**The mean nearest-neighbour distance of Hf2Se3S (P-3m1) and the biaxial strain in the (0001) plane needed to reach a given value**

Our aim is to find the biaxial strain in the (0001) plane at which Hf2Se3S (P-3m1) has a mean nearest-neighbour distance of 2.6120 Å, within 0.0006 Å. To this end we carry out a series of CHGNet 0.3.0+D3(BJ) calculations in the chgnet package. Here the choice is limited: a run can be performed at -2, -1, 0, +1 and +2 %, and at no other setting.

At 0 %, the first calculation gives a value of 2.6154 Å. So far the result is too high. Physics tells us that stretching a crystal usually moves its atoms apart, and following that hint we move to -2 %, where the value comes out at 2.6100 Å. Fitting a straight line to the last two points, we expect the target at about -1.3 %, so the next run is at -1 %, the nearest available setting. It yields 2.6122 Å. This meets the target of 2.6120 Å within the tolerance, which brings the search to an end.